The question to be answered is at which strain along [010] under uniaxial stress the minimum direct gap of ScAl5N6 (C2/m) reaches 3.312 eV, within 0.020 eV. It is answered by calculations with PBEsol in VASP 6.6.1. It is assumed that runs are possible at -2, -1, 0, +1 and +2 % and at no other settings.

A first run is made at 0 %, and a value of 3.142 eV is obtained. As the result lies too low and one run gives no direction, a second calculation is carried out at +1 %. It yields 3.050 eV. A straight-line estimate from the last two runs gives approximately -1.8 %. The nearest possible setting, -2 %, is taken, and a value of 3.308 eV results. This is within the tolerance, and the search is ended.